Of 11 crystals that contain platinum, one was sought with a volume per atom of 14.759 Å³, within 0.200 Å³. The volume per atom was calculated candidate by candidate, using PBEsol in VASP. Candidates, with their mean atomic mass already known:

| candidate | structure | mean atomic mass (u) |
|---|---|---|
| LaPt3 | Cu3Au type | 181 |
| CuPt | WC type | 129 |
| TiPt6Si2 | P-62m | 142 |
| FeNi2Pt12 | I4/m | 168 |
| Pt3Ge2 | Cmcm | 146 |
| MnFe5Co2NiPt | Pm | 71 |
| LiInPtPb | F-43m | 131 |
| MnFeNiPt | Pmmm | 91 |
| ZrAl2Pt | Pmma | 85 |
| YPt2 | cubic Laves | 160 |
| FeNi3Pt2 | P4/mmm | 104 |

Among crystals that contain platinum, a higher mean atomic mass had mostly gone with a larger volume per atom in earlier results. The search was steered by this.

1. The search began with MnFe5Co2NiPt. Result: 11.474 Å³.
2. Result too low. Moved to a higher mean atomic mass with FeNi3Pt2 (104 u): 12.247 Å³.
3. Since the value was too low, the next candidate needed a higher mean atomic mass. TiPt6Si2, at 142 u, was run and gave 14.791 Å³.

The value fell within the tolerance, so the search ended with this crystal.